The aim is to find the share of Li replaced by Na at which the mean nearest-neighbour distance of LiF (rock salt) reaches 2.01 Å, within 0.02 Å. Calculations with PBEsol in SIESTA 5.4.2 are used to answer this. Because the runs were restricted to 0, 25, 75 and 100 %, intermediate settings are not considered here.

The first run, at 100 %, gives 2.32 Å. Because the opening run at the extreme end of the range already produced a value above the target, the search could move in one direction only. At 75 % the result was 2.26 Å.

The direction of the last step was correct, but the target was not reached. Continuing to 25 % gives 2.12 Å. Since the last step did not go far enough, the setting is moved further in the same direction, to 0 %, where the result is 2.01 Å. This lies within the tolerance, and the search ends.